Calculations with rev-vdW-DF2 in VASP were run on 11 crystals that contain tungsten, one at a time, to find one whose bulk modulus reached 38.83 GPa within 0.80 GPa. Known from previous calculations, the formation energy of the candidates was as follows.

```
candidate   structure  formation energy (eV/atom)
W3SeS5             Cm                      −0.897
WS2               R3m                      −0.968
WSnTe4          P-6m2                       0.031
WMoTeS3            Pm                      −0.764
WMoO4           P-6m2                      −2.074
W3MoTe3Se5       P3m1                      −0.378
WTe2         P6_3/mmc                      −0.052
WMoS4           P-6m2                      −1.004
W3TeSe2S3          Cm                      −0.650
WMo3Te6Se2      P-6m2                      −0.292
WMoSe4          P-6m2                      −0.617
```

Among crystals that contain tungsten, a higher formation energy had mostly gone with a lower bulk modulus in earlier results. The search was steered by this.

The first crystal calculated was W3SeS5, with a result of 57.04 GPa. Above target, so the search went to WMo3Te6Se2, whose formation energy of −0.292 eV/atom is higher. Result: 42.15 GPa. A linear estimate gave a formation energy of about −0.157 eV/atom for the target. Among the remaining crystals, WTe2 (−0.052 eV/atom) came nearest. It gave 40.41 GPa. Too high, so a crystal with a higher formation energy was taken next: WSnTe4 (formation energy 0.031 eV/atom). It gave 32.79 GPa. The search ended without a match. The results so far and the rule guiding the search indicated that the wanted crystal should have a formation energy between −0.052 eV/atom and 0.031 eV/atom, but none of the untried candidates fell in that range. The closest result was that of WTe2, at 40.41 GPa.